### Determination of the biaxial strain in the (0001) plane required for a target minimum direct gap in MoTeSe (P-3m1)

The biaxial strain in the (0001) plane at which the minimum direct gap of MoTeSe (P-3m1) reaches 1.17 eV, within 0.01 eV, was determined from PBE+D3(BJ) calculations performed with VASP. The available settings are restricted to -3.6, -2.4, -1.2 and 0 %.

At 0 %, a value of 1.28 eV was obtained.

The first run sat at the edge of the available settings and exceeded the target. The search therefore moved inward to -2.4 %, where the result was 1.17 eV.

Agreement within the tolerance was thereby reached after two runs, and the search was ended.